Calculations with LDA in SIESTA 5.4.2 are used to search 14 crystals of three elements for a minimum direct gap of 2.9 eV, within 0.1 eV. One candidate is calculated at a time. The mean atomic mass of each candidate is already known and is listed below.

```
candidate  structure  mean atomic mass (u)
ZrHfS4        P2_1/m                 66.33
SiGeO4        I4_1md                 27.45
LiAlS2         I-42d                 24.51
CdSnO2          I4mm                 65.78
AlGa2N3         P3m1                 34.74
TiSO           P-4m2                 31.98
Al2SeS           R3m                 41.25
Cd3Te2Se      P6_3mc                111.90
K2PdO2          Immm                 43.32
Zr2SeS3         P3m1                 59.60
NaSnN         P6_3mc                 51.90
Mg2SeS           R3m                 39.91
W2MoO9          Cmmm                 50.64
SnSiO4       P-42_1m                 35.13
```

Within crystals of three elements, earlier results show a smaller minimum direct gap for most of those with a higher mean atomic mass. This serves as a guide in choosing among the candidates.

Starting with Mg2SeS, the calculation yields a minimum direct gap of 2.7 eV.

The result lies below the target, so SnSiO4 is taken next because of its lower mean atomic mass of 35.13 u. It gives 2.0 eV.

Contrary to the rule of thumb, the result for SnSiO4 is further from the target than before. This shows that the mean atomic mass is not all that matters, and the search goes on. With the result too low, a candidate with a lower mean atomic mass is selected, namely LiAlS2 at 24.51 u. It yields 3.2 eV.

Using a linear estimate from the last two results, the target corresponds to a mean atomic mass of about 27.17 u. SiGeO4 is closest with 27.45 u, and its calculation yields 2.9 eV.

The target is met by SiGeO4, at 2.9 eV. In total, four runs were required.